Finding the share of S replaced by Te that gives Li2S (antifluorite) a target refractive index

For Li2S (antifluorite), find the share of S replaced by Te that gives a refractive index of 2.206, within 0.010. Method PBEsol, program VASP 6.6.1. The settings are limited to 0, 25, 75 and 100 %.

The first setting, 0 %, gives 1.994. Too low at the first run, which used the outermost setting. The next run therefore uses 75 % and gives 2.209. This lies within tolerance. No further runs are needed. An interpolation between runs puts exactly 2.206 at about 74.0 %.